Among 11 crystals that contain aluminium, which reaches a minimum direct gap of 3.24 eV to within 0.10 eV? Calculations with VASP 6.6.1 at the r2SCAN level, one crystal at a time, decide it.

The mean nearest-neighbour distance of each candidate is known from earlier calculations and listed below.

| candidate | structure | mean nearest-neighbour distance (Å) |
|---|---|---|
| AlGaIn2N4 | P3m1 | 1.99 |
| InAlSb2 | R3m | 2.72 |
| Sc6AlInN8 | C2/m | 2.18 |
| AlIn5N6 | Cm | 2.07 |
| MgZnAl4O8 | Cm | 1.89 |
| Al3In2SbAs4 | Cm | 2.52 |
| ZrZnAl2N4 | Pm | 1.92 |
| LaScAlN3 | P3m1 | 2.27 |
| Zn2AlGa3O8 | R-3m | 1.95 |
| Mg2AlCuSe4 | I-42m | 2.45 |
| SrZrAl2O6 | R32 | 1.96 |

For crystals that contain aluminium, earlier results mostly pair a larger mean nearest-neighbour distance with a smaller minimum direct gap, and this guides the search.

1. We start with InAlSb2, which gives 0.84 eV.
2. Since the value is too low, we pick LaScAlN3 with its smaller mean nearest-neighbour distance (2.27 Å) and obtain 0.93 eV.
3. Below the target, hence ZrZnAl2N4 next, whose mean nearest-neighbour distance of 1.92 Å is smaller. Result: 2.96 eV.
4. Too low. Next is MgZnAl4O8, with the smaller mean nearest-neighbour distance of 1.89 Å, giving 4.09 eV.

No untried candidate has a mean nearest-neighbour distance between 1.89 Å and 1.92 Å, the range indicated by the results and the search rule. The search therefore ends after four runs without a match, with ZrZnAl2N4 closest at 2.96 eV.